This protocol describes a search through 12 crystals of space group Cm for a volume per atom of 26.0 Å³, within 0.8 Å³. The candidates are calculated one by one with UPET at the PET-MAD-S 1.6+D3(BJ) level.

For every candidate, the mean atomic mass is known beforehand. It is given in the following table.

| candidate | mean atomic mass (u) |
|---|---|
| AlGa2BP4 | 38 |
| WSeS | 98 |
| AlGa5P6 | 47 |
| Cu5Ag3O4 | 59 |
| GaInSb2 | 107 |
| Bi2Sb2Se3S3 | 99 |
| GaIn4Sb4P | 105 |
| ZrHf2Se4S2 | 92 |
| Ga3InN4 | 48 |
| Ga4SbAs2P | 73 |
| Al5Ga3N8 | 29 |
| TaVCdO6 | 49 |

For crystals of space group Cm, earlier results indicate that the volume per atom is mostly larger when the mean atomic mass is higher. The next candidate is chosen with this in mind. For GaIn4Sb4P, the first candidate, the volume per atom is 31.2 Å³. The value exceeds the target. A candidate with a lower mean atomic mass is ZrHf2Se4S2 (92 u), and its result is 24.4 Å³. Linear estimate from the last two points: a mean atomic mass of about 95 u. The closest remaining candidate is WSeS, at 98 u, and it yields 19.4 Å³. The result for WSeS moved away from the target, against the rule of thumb. So the mean atomic mass is not all that counts. We continue the search. Since we are below the target, we move to a higher mean atomic mass. Bi2Sb2Se3S3, at 99 u, gives 26.4 Å³. Hence this crystal is the one we set out to find, and the search ends.